# Adjustment of biaxial strain in the (001) plane to reach a specified band gap for SrTiO3 (cubic perovskite)

The biaxial strain in the (001) plane required for the band gap of SrTiO3 (cubic perovskite) to reach 3.191 eV, within a tolerance of 0.005 eV, is located by a series of HSE06 runs in VASP. Structural relaxation was performed separately, using PBE, before the properties were computed. The accessible settings were limited to -1.6, -0.8, 0, +0.8 and +1.6 %, and no intermediate values were considered.

An initial run at -0.8 % yields 3.244 eV.

Being too high, this value is followed by a second run at +0.8 %, which is needed to determine the direction of change and gives 3.194 eV. This result is within the tolerance, so the search was concluded.